Which of the crystals of space group P3m1 that contain oxygen has the wanted minimum direct gap?

Here the question is which of 8 crystals of space group P3m1 that contain oxygen has a minimum direct gap of 1.41 eV, within 0.06 eV. To answer it, I calculate the minimum direct gap with LAK in VASP, one crystal at a time. The crystal structures used here had already been relaxed with r2SCAN.

The following list shows the mean atomic mass of all candidates, which is available before the search begins.

\begin{tabular}{lr}
\hline
candidate & mean atomic mass (u) \\
\hline
MgZn2O3 & 34 \\
ZnCdO2 & 52 \\
MgSn2O3 & 52 \\
CaZn2O3 & 36 \\
LiAlO2 & 16 \\
Zn5CdO6 & 45 \\
CaZn5O6 & 39 \\
MgCd2O3 & 50 \\
\hline
\end{tabular}

Earlier results for crystals of space group P3m1 that contain oxygen show that those with a higher mean atomic mass mostly have a smaller minimum direct gap. I use this to guide my choice.

1. I begin the search with MgZn2O3 and obtain a minimum direct gap of 1.90 eV.
2. That is too high, so I turn to a crystal with a higher mean atomic mass: CaZn5O6, whose mean atomic mass is 39 u. It gives 1.41 eV.

This is the crystal I was looking for, so the search ends here.